# Search over biaxial strain in the (001) plane for a target density in Na2TaNbO6 (P4/mmm)

The question was at which biaxial strain in the (001) plane the density of Na2TaNbO6 (P4/mmm) reaches 5.761 g/cm³, within 0.020 g/cm³. We answered it with PBEsol calculations in GPAW. Runs were only possible at -4.5, -3, -1.5 and 0 %.

The first run, at 0 %, gave 5.628 g/cm³. Because stretching a crystal usually lowers its density and the last result was too low, the next setting followed directly: -3 %. Its run gave 5.919 g/cm³. The last two runs, joined by a straight line, pointed to about -1.4 %. The next run was at -1.5 %, the nearest available setting, and gave 5.771 g/cm³. This was close enough to 5.761 g/cm³, which ended the search after three runs.